**Tuning the isotopically pure lattice thermal conductivity at 300 K of GaN (wurtzite) through the shear strain between [0001] and [1-100]**

The question was which shear strain between [0001] and [1-100] brings the isotopically pure lattice thermal conductivity at 300 K of GaN (wurtzite) to 318.5 W/(m K), give or take 0.7 W/(m K). I answered it with r2SCAN runs in VASP. The calculations can only be done at 0, +1.5, +3 and +4.5 %, so those are the values to pick from.

The starting point was 0 %, which gave 326.3 W/(m K). The value from the first run was too high, and that run already used an extreme setting. So the search can only go one way. +1.5 % comes next and gives 323.1 W/(m K). A straight line through the two latest results hits the target near +3.7 %. The nearest setting is +3 %, and there the result was 318.0 W/(m K). So +3 % does it, with 318.0 W/(m K). In total I needed three runs.